Biaxial strain in the (0001) plane and the density of MgHf2ZnO6 (R3)

We seek the biaxial strain in the (0001) plane at which MgHf2ZnO6 (R3) has a density of 8.07 g/cm³, within 0.01 g/cm³. The answer comes from PBEsol calculations in VASP. The available settings are -2.4, -1.6, -0.8 and 0 %. No others can be used.

The first run, at 0 %, gives 7.92 g/cm³. A value that is too low calls for a change of setting. Since stretching a crystal usually lowers its density, the change went toward -0.8 %. This gave 7.99 g/cm³. The last two runs define a straight line. It meets the target near -1.71 %. The nearest setting we can use is -1.6 %, which gives 8.07 g/cm³. This is close enough to the target of 8.07 g/cm³. The search stops here.